# Selecting one of the crystals of space group Fmm2 by its Debye temperature

Which of 11 crystals of space group Fmm2 has a Debye temperature of 227 K, within 10 K? To answer this, we calculate the Debye temperature of one candidate after another with PBEsol in VASP 6.6.1. For each candidate, the mean nearest-neighbour distance has already been calculated. The table gives these values.

```
candidate     mean nearest-neighbour distance (Å)
Si3Ge                                      2.3611
Cs2TeBr3Cl3                                2.8694
In2CdSnAs2P2                               2.5634
Sc2Ag2TeSe3                                2.5983
Si3Pb                                      2.4257
Mg2Hg2Se3S                                 2.5246
Na4Mg2Se3S                                 2.6766
Mg2Hg2SeS3                                 2.4876
GaAgHg2Se2S2                               2.4231
AlGaIn2As2P2                               2.4495
Si3Sn                                      2.4147
```

The choice is guided by a tendency seen in earlier results for crystals of space group Fmm2: a larger mean nearest-neighbour distance mostly goes with a lower Debye temperature.

For Si3Ge, the first candidate, the Debye temperature is found to be 453 K.

As the result is too high, we proceed to Na4Mg2Se3S, whose mean nearest-neighbour distance of 2.6766 Å is larger. The calculation gives 229 K.

This meets the requirement, and the search is complete after two runs.